The task is to locate the pressure at which CdF2 (fluorite) reaches a minimum direct gap of 3.61 eV, with a tolerance of 0.01 eV. Calculations were done with PBE+D3 in SIESTA. Runs are available only at 0, 4, 8 and 12 GPa.

A first calculation at 8 GPa returns 3.68 eV. A second point is needed to find the direction, as the value is too high. At 12 GPa it is 3.73 eV.

From the last two points, a linear estimate places the target at about 2.4 GPa. The run at 4 GPa, the closest setting, returns 3.61 eV. That is within tolerance of the target, so the search stops here.